Using PBE in VASP, we searched among 11 crystals of space group P-43m that contain nitrogen for one whose volume per atom is 11.36 Å³, allowing a deviation of 0.60 Å³, and calculated the candidates one by one. We started from the known mean atomic mass of all candidates, given in the table below.

| candidate | mean atomic mass (u) |
|---|---|
| Al4Sb3N | 61 |
| Ga4As3N | 65 |
| Ga4PN3 | 44 |
| InB3N4 | 25 |
| Mg4SnN4 | 30 |
| TiAl3N4 | 23 |
| Al4P3N | 27 |
| In4As3N | 87 |
| Y3SiBrN4 | 48 |
| In4AsN3 | 72 |
| B3SbN4 | 26 |

Among crystals of space group P-43m that contain nitrogen, a higher mean atomic mass has generally gone together with a larger volume per atom in earlier results, so the search was steered accordingly.

The search opened with Ga4PN3, which gave 13.83 Å³. The result was too high. We therefore chose a candidate with a lower mean atomic mass, Al4P3N with 27 u, and obtained 17.71 Å³. The value for Al4P3N went the wrong way, contrary to the rule we had assumed, so other influences besides the mean atomic mass must play a part. We kept searching. With the value above the target, we moved to TiAl3N4, whose mean atomic mass of 23 u is lower, and found 11.14 Å³. That matches the target of 11.36 Å³, and the search was complete.